Screening crystals of space group R3 for a wanted Young's modulus

Goal: among 13 crystals of space group R3, find one with a Young's modulus of 102.24 GPa (tolerance 3.00 GPa). Each candidate is calculated separately in LAMMPS at the rigid-ion Morse level. Known volume per atom values for the candidates, from earlier calculations:

| candidate | volume per atom (Å³) |
|---|---|
| TiCo2SnO6 | 11.04 |
| Mg2Zn2Ge3SnO12 | 10.20 |
| BaFe2SnO6 | 12.21 |
| MnZnSn2O6 | 11.67 |
| TiNi2SnO6 | 10.81 |
| LiAlSn2O6 | 10.56 |
| MgZnGe2O6 | 9.83 |
| CrFe3O6 | 9.59 |
| MgZn5O6 | 11.70 |
| ZrTiCo2O6 | 11.27 |
| Zn4Si3GeO12 | 8.98 |
| MgZn3Si2Sn2O12 | 10.18 |
| Mg2TiSnO6 | 11.00 |

Among crystals of space group R3, a larger volume per atom mostly goes with a lower Young's modulus, according to earlier results. The choice follows this.

1. First candidate: MgZn3Si2Sn2O12, with a Young's modulus of 177.93 GPa.
2. The result is above target. Next comes MgZn5O6, whose volume per atom is larger at 11.70 Å³, and it gives 103.39 GPa.

That matches. Search done after two runs.